The task was to identify which of 13 crystals of space group F-43m that contain molybdenum has a Young's modulus of 312 GPa within 8 GPa. The Young's modulus was computed successively for individual candidates with PBEsol in the unnamed code.

The formation energy of each candidate, known from earlier calculations, is listed in the following table.

| candidate | formation energy (eV/atom) |
|---|---|
| TiNbMo2 | -0.08 |
| AlCu2Mo | 0.19 |
| AlCuWMo | 0.18 |
| TiNbRuMo | -0.35 |
| TiTaIrMo | -0.58 |
| TiAlWMo | -0.12 |
| TaWMo2 | -0.10 |
| TaIrWMo | -0.08 |
| TaAlWMo | 0.08 |
| NbRuMo2 | -0.02 |
| TiNbAlMo | -0.23 |
| TiNbRhMo | -0.41 |
| TaW2Mo | -0.11 |

Earlier results establish a tendency within crystals of space group F-43m that contain molybdenum: those with a higher formation energy mostly have a lower Young's modulus. The candidates were chosen with this in mind.

For TiNbRhMo, the first candidate, the calculation yields 253 GPa. With the value below the target, the search moved to TiTaIrMo, a crystal with a lower formation energy (-0.58 eV/atom), which gives 317 GPa. The result lies within the tolerance, and this crystal is therefore the one sought.